**Selection of a crystal with a given mean nearest-neighbour distance from crystals that contain ruthenium**

For 12 crystals that contain ruthenium, the mean nearest-neighbour distance is computed one by one with rev-vdW-DF2 using VASP, until a value of 2.654 Å within 0.010 Å is found. For each candidate, the mean atomic mass is available in advance, as shown below.

```
candidate  structure  mean atomic mass (u)
Ru2I3Cl3        Amm2                  86.1
Ru3Mo           Pmmm                  99.8
RuBiO3          P4mm                  71.6
TiTaRhRu        P4mm                 108.2
RuS2        P6_3/mmc                  55.1
Al3NiCuRu       P4mm                  50.7
CoRuSiGe        P4mm                  65.2
IrRu         WC type                 146.6
Ru2Br3Cl3       Amm2                  68.5
FeRuCl6           R3                  46.2
CoRu2Sn      Heusler                  94.9
PdRuSn8        I-4c2                 115.7
```

In earlier results for crystals that contain ruthenium, the mean atomic mass and the mean nearest-neighbour distance mostly rise together: a higher mean atomic mass is accompanied by a larger mean nearest-neighbour distance. The choice of candidates follows this trend. Starting with CoRuSiGe, the result is 2.379 Å. Since the result is too low, a higher mean atomic mass is required. The candidate TiTaRhRu (108.2 u) gives 2.652 Å. The target, 2.654 Å, is met by this crystal, which is therefore the one sought.